This search targets a lattice parameter a of 5.309 Å, within 0.008 Å, for AlInO3 (R32), varying the share of In replaced by Y. All runs use MACE-MPA-0 in MACE. Calculations are available only at the following settings: 0, 25, 50, 75 and 100 %.

At 0 %, the first run yields 5.226 Å. The first run used the extreme setting at one end of the available range, and its value was already too low. Only settings on one side of it could therefore raise the value, and the next run used 25 %, which gave 5.268 Å.

The linear estimate from the last two runs is about 49 %. The run is made at 50 %, the nearest available setting, and gives 5.314 Å. The deviation from the target is within the tolerance. The search therefore ends.